**WSi2 (P6_222): finding the biaxial strain in the (0001) plane that gives the wanted minimum direct gap**

I want to know at which biaxial strain in the (0001) plane the minimum direct gap of WSi2 (P6_222) reaches 1.077 eV, within 0.010 eV. I answer this with HSEsol calculations in VASP 6.6.1. The crystal structures were relaxed beforehand with PBE, not with the method used here. The available runs cover 0, +0.8, +1.6 and +2.4 % and nothing in between.

The run at +2.4 % comes out at 0.916 eV. My first run used a setting at one end of the available range, and the value came out too low. That left only the settings on one side. I ran +1.6 % next, and it gave 0.992 eV.

A straight line through the last two runs reaches the target at about +0.71 %. The nearest setting available is +0.8 %, which gives 1.083 eV. That is within the tolerance, so I ended the search here after three runs.